### Tuning the density of Sc3InN4 (I4/mmm) by biaxial strain in the (001) plane

For Sc3InN4 (I4/mmm), the biaxial strain in the (001) plane is varied until the density comes to 5.32 g/cm³ within 0.01 g/cm³. Method: PET-MAD-S 1.6, program: UPET 0.3.1. The available settings are limited to -1, 0, +1 and +2 %.

Starting at 0 %, a value of 5.44 g/cm³ is found. Because stretching a crystal usually lowers its density, and the value obtained so far is too high, the search was moved to +1 %. This run gave 5.37 g/cm³.

By a straight line through the two latest results, the target lies at about +1.7 %. The run at +2 %, nearest to it, gives 5.30 g/cm³. The results for the neighbouring settings +1 % and +2 % enclose the target of 5.32 g/cm³, but neither lies within the tolerance, so no suitable setting was found. The nearer of the two is +2 %, which gave 5.30 g/cm³. Interpolating linearly, the target is reached at about +1.7 %.

The table below lists each run described above, in the sequence in which it was made.

\begin{tabular}{lr}
\hline
strain (\%) & density (g/cm³) \\
\hline
0 & 5.44 \\
1 & 5.37 \\
2 & 5.30 \\
\hline
\end{tabular}